We sought the biaxial strain in the (010) plane at which the minimum direct gap of SrTiO3 (Amm2) reaches 2.580 eV to within 0.007 eV, using WC calculations in ABINIT. The crystal structures used in these calculations had previously been relaxed with PBE. Runs are available at -2, -1, 0, +1 and +2 % and at no other settings.

An initial calculation at 0 % returned 2.467 eV. The result lies below the target. To establish the trend, a second point was calculated at +1 %, giving 2.492 eV.

The change was in the correct direction but insufficient, and we therefore proceeded to +2 %, which yielded 2.575 eV. With this value inside the tolerance, the search was concluded.

A complete record of these runs, given in the order in which they were performed, appears in the table below.

```
strain (%)  minimum direct gap (eV)
0                             2.467
1                             2.492
2                             2.575
```